## The share of Na replaced by K at which NaH (rock salt) attains a prescribed volume per atom

At which share of Na replaced by K does NaH (rock salt) reach a volume per atom of 21.706 Å³, within 0.400 Å³? This is answered with PBE calculations in GPAW 26.7.0. Only the settings 0, 25, 50, 75 and 100 % are available for calculation.

The search starts at 50 %, which gives 18.756 Å³.

Too low a value results. A second run at 100 % is made to find the direction and gives 22.711 Å³.

The target lies between the results at 50 % and 100 %. The next run is at 75 %, between the two, and gives 20.797 Å³.

The search stops at the neighbouring settings 75 % and 100 %. The target of 21.706 Å³ lies between the two results. Neither of them is within the tolerance. We report 75 % as the closest, with 20.797 Å³. A straight-line estimate between the two gives about 87 %.